This search looks for the pressure that gives K3Bi (Fm-3m) a mean nearest-neighbour distance of 3.67 Å, within 0.01 Å. All runs use r2SCAN in GPAW 26.7.0. Calculations can be done for 0, 0.5, 1 and 1.5 GPa and for no other settings.

First setting 0 GPa. The value comes out as 3.71 Å. The value so far is too high. It is known that pressure usually brings the atoms closer together. So the next setting is 1 GPa. It gives 3.63 Å. A straight line through the last two runs reaches the target at about 0.50 GPa. The nearest available setting is 0.5 GPa. It gives 3.67 Å. This is close enough. The search is complete after three runs.